In this section, 11 crystals that contain oxygen were searched for one with a minimum direct gap of 7.6 eV to within 0.1 eV. The runs were made one after another with HSE06@PBE in GPAW 26.7.0. The calculations started from structures that had already been relaxed with PBEsol.

The mean atomic mass of each candidate was already known and is listed in the following table.

```
candidate            mean atomic mass (u)
TaNbAl2O8 (Pnc2)                       38
NaTaO3 (Pnma)                          50
BaLi2Ta2O7 (I4/mmm)                    52
SiO2 (P4_2/mnm)                        20
Na2MoSnO6 (R-3)                        36
Cd3Se3O10 (P2_1)                       46
Y3TaO7 (Cmme)                          51
GaPO4 (C222_1)                         27
B3AsO6 (C2)                            20
In2GeSnO6 (R3)                         52
KLaZr2O6 (Amm2)                        46
```

Among crystals that contain oxygen, a higher mean atomic mass had mostly gone with a smaller minimum direct gap in earlier results. The choice of candidates followed this trend.

The first candidate was In2GeSnO6, whose minimum direct gap came out at 2.6 eV.

The value lay below the target. The next candidate therefore had a lower mean atomic mass: SiO2, with 20 u, which gave 7.6 eV.

This crystal matched the target, and the search was complete after two runs.